Matching a target density within crystals of space group C2/m

Which of 8 crystals of space group C2/m comes to a density of 4.8 g/cm³, give or take 0.2 g/cm³? To find out, PET-OMat-S calculations in UPET are run for one candidate at a time. For each candidate, the table gives the mean atomic mass, which is known in advance.

```
candidate      mean atomic mass (u)
Na3In2Cl5                        48
NiCuAg2Au4Sn4                   133
Al3Ir                            68
Pb3Te2Se                        159
YIn5N6                           62
Na2CO3                           18
Nb5Ag3                           99
Zr4CN3                           52
```

Among crystals of space group C2/m, a higher mean atomic mass has generally gone together with a higher density in earlier results, which helps to decide which candidate to try. The crystal Zr4CN3 comes first, and its density turns out to be 7.0 g/cm³. The value is too high, which points to a lower mean atomic mass. The next choice, Na2CO3 at 18 u, yields 2.4 g/cm³. The last two results, taken on a straight line, point to a mean atomic mass of about 36 u, so Na3In2Cl5 is chosen, whose mean atomic mass of 48 u is closest among those left. It gives 2.9 g/cm³. The search ends here without a match. Taken together, the results so far and the rule that guided the search place the mean atomic mass of the wanted crystal between 48 u and 52 u, yet none of the untried candidates falls in that range. The closest value found was that of Na3In2Cl5, at 2.9 g/cm³.